We seek the strain along [001] under uniaxial stress at which Ga3AlAs4 (Amm2) has a band gap of 0.990 eV, within 0.006 eV. The answer comes from HSE06@PBE calculations in GPAW. All structures were first relaxed with PBE. The calculations here used those structures. The calculations can be done at -4.5, -3, -1.5 and 0 % only.

We start at 0 %. The result is 1.102 eV. The search started from an extreme setting. That run gave a value that was too high. All remaining settings therefore lie on one side. The next choice was -1.5 %, which gave 1.070 eV. The last two runs suggest, on a straight line, about -5.2 %. So the next run is at -4.5 %, the nearest setting. It gives 0.986 eV. The result lies within the tolerance. No further runs are needed.